The search seeks, among 13 crystals of space group R3m, one with a density of 6.8 g/cm³ to within 0.1 g/cm³, calculating each candidate in turn with LDA in CP2K. Each candidate's mean atomic mass, known in advance, is given below.

```
candidate    mean atomic mass (u)
AlIn4Sb3P2                   91.3
Ti2Si3Sn2C3                  45.3
AlBP2                        24.9
Mg2SeS                       39.9
Ge3SnTe4                    105.9
Ga5Sb4As                     91.1
AlGaAsN                      46.4
InGeSbTe4                   117.1
ZnSiN2                       30.4
Al3In2P4N                    44.8
Mn2SbBr                      77.9
MnHgS2                       79.9
SnSb2P2I2                    96.9
```

Earlier results for crystals of space group R3m show that those with a higher mean atomic mass mostly have a higher density, which guides the choice of candidates.

Calculation begins with AlIn4Sb3P2, whose density is 5.2 g/cm³. Too low, so the search turns to a higher mean atomic mass, choosing InGeSbTe4 (117.1 u), which gives 6.8 g/cm³. This crystal meets the criterion, and the search concludes after two runs.